This section searches 13 crystals that contain germanium for one with a band gap of 2.778 eV to within 0.100 eV, calculating the band gap of each candidate in turn with PBE in VASP. The crystal structures were relaxed beforehand with PBEsol.

The mean atomic mass of each candidate is already known:

<table>
<tr><th>candidate</th><th>mean atomic mass (u)</th></tr>
<tr><td>Mn2SiGe (P2_1)</td><td>52.6</td></tr>
<tr><td>ZrHfSiGeO8 (I-4)</td><td>41.5</td></tr>
<tr><td>Ba4Mg2In2Si3Ge (Fmm2)</td><td>82.0</td></tr>
<tr><td>ZrZn2Cu4GeS8 (Amm2)</td><td>50.3</td></tr>
<tr><td>Si3Ge5 (Cm)</td><td>55.9</td></tr>
<tr><td>W3Ge2SnO15 (Cm)</td><td>50.3</td></tr>
<tr><td>Ge7Sn (P3m1)</td><td>78.4</td></tr>
<tr><td>NiPtGe2 (Pmc2_1)</td><td>99.8</td></tr>
<tr><td>WMoSi3Ge (Amm2)</td><td>72.8</td></tr>
<tr><td>MgTiGeO5 (Amm2)</td><td>28.1</td></tr>
<tr><td>Mn2GaCo4Ge (R-3m)</td><td>61.0</td></tr>
<tr><td>SiGeO4 (P-42_1m)</td><td>27.5</td></tr>
<tr><td>Si5Ge (Imm2)</td><td>35.5</td></tr>
</table>

In earlier results for crystals that contain germanium, mean atomic mass and band gap mostly move in opposite directions, with a higher mean atomic mass corresponding to a smaller band gap. Candidates are chosen accordingly.

1. Run 1: WMoSi3Ge, band gap 0.000 eV.
2. The result is too low. MgTiGeO5, with a lower mean atomic mass of 28.1 u, follows and gives 2.718 eV.

This crystal satisfies the tolerance for the target value 2.778 eV, which ends the search after two runs.